## Selecting from films with (11-20) faces by ionisation energy

The question here is which of 8 films with (11-20) faces has an ionisation energy of 4.6 eV, within 0.1 eV. The ionisation energy was calculated with PBE+D3(BJ) in GPAW, for one candidate at a time. The geometries entering these calculations come from a prior relaxation with LDA. The table below gives the band gap for each candidate, as obtained in earlier calculations.

```json
[
  {"candidate": "RbLiO(11-20)", "crystal structure": "P6_3/mmc", "film": "5.1 Å", "band gap (eV)": 1.2},
  {"candidate": "GaInBiAs(11-20)", "crystal structure": "P3m1", "film": "8.7 Å", "band gap (eV)": 0.8},
  {"candidate": "SrAgAs(11-20)", "crystal structure": "P6_3/mmc", "film": "8.9 Å", "band gap (eV)": 0.3},
  {"candidate": "GaAlP2(11-20)", "crystal structure": "P3m1", "film": "7.6 Å", "band gap (eV)": 1.9},
  {"candidate": "GaInAsP(11-20)", "crystal structure": "R3m", "film": "8.1 Å", "band gap (eV)": 1.2},
  {"candidate": "AlInAsP(11-20)", "crystal structure": "R3m", "film": "8.1 Å", "band gap (eV)": 1.3},
  {"candidate": "ZnCdSe2(11-20)", "crystal structure": "R3m", "film": "8.1 Å", "band gap (eV)": 1.7},
  {"candidate": "SiGeSn2(11-20)", "crystal structure": "R3m", "film": "6.3 Å, H-capped", "band gap (eV)": 1.2}
]
```

The choice is guided by earlier results for films with (11-20) faces: those with a larger band gap mostly also have a higher ionisation energy.

Starting with GaAlP2(11-20), we obtain an ionisation energy of 5.6 eV.

Since the result is too high, we moved to a smaller band gap and calculated AlInAsP(11-20) (1.3 eV), obtaining 5.3 eV.

This is above the target, so we turned to GaInBiAs(11-20), whose band gap of 0.8 eV is smaller. Its result is 4.6 eV.

With this result, the crystal is identified after three runs.